## Which of the crystals that contain lutetium has the wanted band gap

I am looking for a crystal among 11 crystals that contain lutetium whose band gap is 5.3 eV, within 0.2 eV. Each candidate is calculated in turn with AM05 in SIESTA. Structural relaxation was done beforehand with PBE.

Here is the mean atomic mass of each candidate, known beforehand.

| candidate | mean atomic mass (u) |
|---|---|
| La2LuAl3O9 (Cmmm) | 45.2 |
| LaLuO3 (I4/mcm) | 72.4 |
| Lu6CdAu (Pm-3) | 169.9 |
| LuYO3 (P3m1) | 62.4 |
| LuAu (CsCl type) | 186.0 |
| LuNbO4 (P-4m2) | 55.3 |
| LuYAl2O6 (R32) | 41.4 |
| LuNbO4 (P2/c) | 55.3 |
| La2LuYO6 (P3m1) | 63.8 |
| LuTaO4 (C2/c) | 70.0 |
| LuYAl2O6 (P-3m1) | 41.4 |

For crystals that contain lutetium, earlier results suggest that a higher mean atomic mass mostly goes with a smaller band gap, and the choice of candidates follows this. I start with LaLuO3, which gives 2.3 eV. The result is below the target. I turn to a crystal with a lower mean atomic mass, LuYAl2O6 (R32) (41.4 u), which gives 5.2 eV. At 5.2 eV, LuYAl2O6 (R32) satisfies the target of 5.3 eV. In total, two runs were made.